To find a crystal among 11 crystals that contain tin with a band gap of 2.6 eV, within 0.1 eV, the candidates were calculated one by one with PBE0@PBE, using GPAW. These calculations were based on structures that had earlier been relaxed with PBE+D3(BJ). The table below gives the mean atomic mass of every candidate, which was known beforehand.

```
candidate   structure  mean atomic mass (u)
MgSnO2           P4mm                    44
SnSeS            P2/m                    77
Sn4Se5S3         P3m1                    80
MgSn3O4          Amm2                    56
CaSnO2           P4mm                    48
Sn2Se3S         P-3m1                    84
Ca2CdSnCl8       P4mm                    50
HfSn2Se6         C2/m                    99
MgZnSn2O4        P4mm                    49
SnPbO2           P4mm                    89
SrSnO2           P4mm                    60
```

For crystals that contain tin, a higher mean atomic mass had mostly coincided with a smaller band gap in earlier results, so candidates were selected with this in mind. The first candidate was SnSeS, whose band gap came out as 2.0 eV. This was too low, so a crystal with a lower mean atomic mass was tried next: MgSn3O4, with a mean atomic mass of 56 u. It gave 2.2 eV. As the result lay below the target, MgSnO2 was taken next for its lower mean atomic mass of 44 u, and it gave 2.9 eV. A straight line through the last two results gave about 49 u for the mean atomic mass at the target. The candidate left closest to this was MgZnSn2O4, at 49 u, and it gave 2.6 eV. With this result the crystal being looked for had been found, after four runs.